Among 14 crystals of four elements, one is sought whose mean nearest-neighbour distance equals 2.1284 Å within 0.0300 Å. The candidates are calculated one after the other with LAK in VASP.

The candidates are listed below together with their known mean atomic mass.

\begin{tabular}{lr}
\hline
candidate & mean atomic mass (u) \\
\hline
In4SbAs2P (P-42m) & 95.2 \\
Ti4AlSiC2 (P-6m2) & 33.8 \\
WPb2TeO8 (I-4) & 71.2 \\
Hf2WSiO8 (I-4m2) & 58.1 \\
MgHgTeSe (Pmm2) & 107.9 \\
SrCaRu2O6 (Fm-3m) & 42.6 \\
Sr2CdSi2O7 (P-42\_1m) & 38.0 \\
Al3SbPN (P3m1) & 41.3 \\
ZrTiSi2O8 (P3) & 26.9 \\
ZnHg3Se2S2 (P3m1) & 111.2 \\
Si2GeSnO8 (Immm) & 31.3 \\
Zr2HfPb3O9 (P3m1) & 75.1 \\
Zr3TaSi2Ge2 (Pm) & 82.0 \\
KScTi2O6 (Pmm2) & 27.6 \\
\hline
\end{tabular}

The choice is guided by earlier results for crystals of four elements: where the mean atomic mass is higher, the mean nearest-neighbour distance is mostly larger as well.

1. For Sr2CdSi2O7, the first candidate, the calculation gives 1.8265 Å.
2. As the value falls short of the target, the next candidate should have a higher mean atomic mass. This is Hf2WSiO8, at 58.1 u, which gives 1.8260 Å.
3. The result for Hf2WSiO8 moved away from the target, contrary to the rule of thumb. The mean atomic mass is therefore not all that determines the result. The search continues. To raise the result, the search moves to a higher mean atomic mass: Zr3TaSi2Ge2, with 82.0 u, gives 2.6378 Å.
4. The last two results, joined by a straight line, point to a mean atomic mass of about 67.0 u. The nearest candidate left is WPb2TeO8 (71.2 u), which gives 1.9599 Å.
5. A straight line through the last two results puts the target at a mean atomic mass of about 73.9 u. Of the crystals left, Zr2HfPb3O9 comes nearest, with 75.1 u. It gives 2.1249 Å.

As this agrees with the target value of 2.1284 Å within the tolerance, this crystal is the one sought.